The aim was to find the pressure at which the maximum atomic spin moment of Co2Cu4PdPt (P4mm) came to 1.784 μB, within 0.005 μB. The runs used PBEsol in FLEUR. The atomic positions and cells came from an earlier relaxation with PBE. Only a fixed set of settings was available for the simulations: 0, 5, 10 and 15 GPa.

The search began at 0 GPa, which gave 1.821 μB. The first run had used the setting at one end of the range, and its value came out too high. That left only settings on one side, so the next run used 10 GPa, which gave 1.747 μB. Drawing a straight line through the two latest results suggested about 5.0 GPa. The nearest setting, 5 GPa, gave 1.782 μB. The run at 5 GPa gave 1.782 μB, close enough to 1.784 μB, and the search ended after three runs.